### Magnesium-doped crystals that contain arsenic: selection of a candidate by substitution energy

Which of 9 magnesium-doped crystals that contain arsenic has a substitution energy of -0.16 eV, to within 0.03 eV? To answer this, candidates are calculated one after another with PET-OMAD-S in UPET. Earlier calculations provide the distance to the site's neighbours for every candidate, as given in the following table.

```json
[
  {"candidate": "GaAlAs2", "crystal structure": "R3m", "defect": "Mg-doped, cell of 28 atoms", "mean distance to neighbours (Å)": 2.5613},
  {"candidate": "Al7As5P2", "crystal structure": "R3m", "defect": "Mg-doped, cell of 42 atoms", "mean distance to neighbours (Å)": 2.5406},
  {"candidate": "AlIn4Sb4As", "crystal structure": "R3m", "defect": "Mg-doped, cell of 30 atoms", "mean distance to neighbours (Å)": 2.7595},
  {"candidate": "In2SbAs", "crystal structure": "P-4m2", "defect": "Mg-doped, cell of 32 atoms", "mean distance to neighbours (Å)": 2.6928},
  {"candidate": "GaInAsP", "crystal structure": "P-4m2", "defect": "Mg-doped, +1.5% biaxial strain in the (001) plane, cell of 32 atoms", "mean distance to neighbours (Å)": 2.5390},
  {"candidate": "GaIn2SbAs2", "crystal structure": "P3m1", "defect": "Mg-doped, cell of 24 atoms", "mean distance to neighbours (Å)": 2.6250},
  {"candidate": "Al6As5P", "crystal structure": "Pm", "defect": "Mg-doped, cell of 24 atoms", "mean distance to neighbours (Å)": 2.5277},
  {"candidate": "In3SbAs2", "crystal structure": "Cm", "defect": "Mg-doped, cell of 24 atoms", "mean distance to neighbours (Å)": 2.6679},
  {"candidate": "Al4Ga3As7", "crystal structure": "R3m", "defect": "Mg-doped, cell of 42 atoms", "mean distance to neighbours (Å)": 2.5577}
]
```

Earlier results for magnesium-doped crystals that contain arsenic show that those with a larger distance to the site's neighbours mostly have a lower substitution energy. This guides the choice of candidates. Mg-doped Al4Ga3As7 is calculated first. Its substitution energy is 0.31 eV. Since the result is too high, the search moves to a larger distance to the site's neighbours. The candidate Mg-doped In3SbAs2, whose distance to the site's neighbours is 2.6679 Å, gives -0.08 eV. The last two results, joined by a straight line, point to a distance to the site's neighbours of about 2.6905 Å. Calculation for the nearest remaining candidate, Mg-doped In2SbAs with 2.6928 Å, returns -0.14 eV. Accordingly, this is the crystal sought, and the search is concluded.